# Finding the right estimated Vickers hardness among crystals that contain gallium

Task: among 13 crystals that contain gallium, find one with an estimated Vickers hardness of 5.28 GPa to within 0.10 GPa. Candidates are calculated one after another with SevenNet-0 in SevenNet. For a start, here is the formation energy of each candidate from earlier calculations.

```
candidate     structure  formation energy (eV/atom)
Al2Ga4Sb3P3       P-4m2                     -0.2706
AlGaPN             Pmm2                     -0.4520
AlGa3SbAs3           Pm                     -0.3214
Al2Ga5Sb4P3         R3m                     -0.2465
Al5GaAs2N4         P31m                     -0.6181
GaIn2BAs4            Pm                     -0.0320
Al4GaB3As8           Cm                     -0.1155
Ga2InSb3           Imm2                     -0.1276
AlGa2As3         C222_1                     -0.4045
Al3GaAs2P2           Pm                     -0.5246
GaInSbAs     I2_12_12_1                     -0.1921
Al2Ga4As3P3          Cm                     -0.4519
GaIn6As7            R3m                     -0.2356
```

Earlier results for crystals that contain gallium show that those with a higher formation energy mostly have a lower estimated Vickers hardness, which helps pick the next candidate.

We started with AlGa2As3. Its estimated Vickers hardness comes out at 4.34 GPa. That falls short. Trying a lower formation energy with Al3GaAs2P2 (-0.5246 eV/atom) gives 5.24 GPa. This is the crystal we were looking for, found after two runs.